Using rev-vdW-DF2 in VASP, we will search for the pressure at which the density of ReSnS4 (P2/m) comes to 6.60 g/cm³, allowing a deviation of 0.03 g/cm³. Keep in mind that runs can only be done at the following settings: 0, 2, 4 and 6 GPa.

The first calculation, at 0 GPa, gives 5.97 g/cm³. So far the value is too low. Since pressure raises the density, the next setting should lie on the side this points to, so we try 4 GPa. It gives 6.44 g/cm³.

A straight line through the last two runs reaches the target at about 5.4 GPa. The nearest available setting is 6 GPa, which gives 6.62 g/cm³. We are now within the tolerance, which ends the search after three runs.